Picking one of the crystals with the rutile structure by its maximum zone-centre phonon frequency without LO shift

Among 10 crystals with the rutile structure, we looked for one with a maximum zone-centre phonon frequency without LO shift of 445.4 cm⁻¹, within 20.0 cm⁻¹. The maximum zone-centre phonon frequency without LO shift was calculated with PET-OMat-S+D3(BJ) in UPET, candidate by candidate. The table below lists the known mean atomic mass of each candidate.

| candidate | mean atomic mass (u) |
|---|---|
| MgF2 | 20.77 |
| GeO2 | 34.88 |
| HfSe2 | 112.14 |
| SiSe2 | 62.01 |
| HgF2 | 79.53 |
| SnO2 | 50.24 |
| SnSe2 | 92.22 |
| SiO2 | 20.03 |
| SiS2 | 30.74 |
| ZnF2 | 34.46 |

For crystals with the rutile structure, earlier data linked mean atomic mass and maximum zone-centre phonon frequency without LO shift. A higher mean atomic mass mostly came with a lower maximum zone-centre phonon frequency without LO shift. That guided which candidate we tried.

We started with SnO2. It gave 724.4 cm⁻¹. This was too high. We picked SnSe2, with a higher mean atomic mass of 92.22 u. The result was 202.3 cm⁻¹. The linear estimate gave a mean atomic mass of about 72.67 u. HgF2, at 79.53 u, was the nearest candidate left. Its result was 449.7 cm⁻¹. The crystal matched the target. We stopped here.